Which of 12 crystals of space group P4/mmm has an elastic constant C44 of 27.04 GPa, within 3.00 GPa? To answer this, SevenNet-0 calculations in SevenNet were run for one candidate at a time.

Values of volume per atom for all candidates were available from earlier calculations and are tabulated below.

```
candidate    volume per atom (Å³)
Zr2SeN                      16.32
Fe2NiRu                     12.49
TaCo2Ir                     13.13
Mn3Al6CoCu2                 12.90
Sr2ScTaO6                   13.66
TaRhRu2                     14.87
SnPb3S4                     26.56
BaAl2SnO6                   11.23
Al2CuIrRu2                  13.66
TiTaCo2                     13.65
ZrTiC2                      11.81
Fe2PtRu                     13.71
```

Earlier results for crystals of space group P4/mmm showed that those with a larger volume per atom mostly had a lower elastic constant C44. This trend guided the choice of candidates. The first candidate was Fe2PtRu, with a calculated elastic constant C44 of 44.74 GPa. Too high. A larger volume per atom was sought, and Zr2SeN, at 16.32 Å³, gave 28.84 GPa. It matched 27.04 GPa within the tolerance, which identified it as the crystal looked for. The search took two runs.